This section looks for the biaxial strain in the (100) plane that gives HfTiPb2O6 (P4mm) a static permittivity of 94, within 2. All runs use PBE in VASP. Calculations are available only at -1.5, -0.75, 0, +0.75 and +1.5 %.

The first run is at −1.5 %. It gives 137.

The first run used an extreme setting. Its value was too high. Only settings on one side remain. The next run uses 0 %. It gives 106.

A linear estimate from the last two runs puts the target near +0.58 %. The closest setting that can be used is +0.75 %. The run there gives 101.

By a straight line through the last two results, the target lies at about +1.80 %. Of the available settings, +1.5 % is nearest. It yields 95.

The result matches the target of 94 within the tolerance. No further run is needed.